### Control of strain normal to the plane in Al4N3F3 (C2) by biaxial strain in the (001) plane

At what biaxial strain in the (001) plane does the strain normal to the plane of Al4N3F3 (C2) reach −0.5 %, within 0.1 %? Calculations with r2SCAN in VASP are used to answer this. Calculations are available only at -2, -1, +1 and +2 %.

At +2 %, the first run yields −1.0 %. So far the value is too low. The next setting, −1 %, is chosen on the side indicated by the fact that a crystal that is stretched in a plane usually gets thinner across it, and it gives 0.6 %.

Drawing a straight line through the last two results gives about +1.1 % for the target. We use +1 %, the nearest available setting, and obtain −0.5 %. This run is within the tolerance, and the search concludes after three runs.